Here we search among 8 crystals that contain titanium for one with an elastic constant C33 of 261.3 GPa, within 10.0 GPa. Each candidate is calculated in turn with PET-MAD-S 1.6 in UPET. Before starting, we gather the formation energies of the candidates from earlier calculations, as shown in the table below.

```
candidate          formation energy (eV/atom)
Ti4Al5Ag (P4/mmm)                      -0.379
TiSiGe2 (P-4m2)                         0.337
TiTa2Nb3N6 (P3m1)                      -1.448
TiNbB (P3m1)                           -0.320
TiNbN2 (P4/nmm)                        -1.577
Ti3VAl2N2 (P3m1)                       -1.196
TiTa3C3 (R3m)                          -0.795
Ti6CN5 (P-3m1)                         -1.851
```

Earlier results for crystals that contain titanium show that those with a higher formation energy mostly have a lower elastic constant C33, and we use this to guide the choice. TiSiGe2 goes first, with an elastic constant C33 of 114.0 GPa. That is too low, so next comes a crystal with a lower formation energy: TiNbB, whose formation energy is -0.320 eV/atom. It gives 263.4 GPa. This crystal meets the target of 261.3 GPa within the tolerance, which ends the search after two runs.